## Finding the uniaxial strain along z that gives AlN (wurtzite) the energy above the undeformed crystal we want

Our task is to find the uniaxial strain along z at which AlN (wurtzite) has an energy above the undeformed crystal of 3.6 meV/atom, within 0.5 meV/atom. We shall do this by running LDA calculations in the unnamed plane-wave code. Each calculation has to use one of the settings listed here: +0.6, +1.2, +1.8, +2.4 and +3 %.

A first run at +0.6 % returns 0.5 meV/atom. So far the value is too low. Since the energy rises as the crystal is deformed further, the next setting to try is +1.2 %, which gives 1.7 meV/atom.

The direction was right and the step too small, so we try +1.8 % next. It gives 3.8 meV/atom. This lies within the tolerance, so the search is finished after three runs.

To sum up, the following table gathers the runs described so far, listed in the order in which they were done.

| strain (%) | energy above the undeformed crystal (meV/atom) |
|---|---|
| 0.6 | 0.5 |
| 1.2 | 1.7 |
| 1.8 | 3.8 |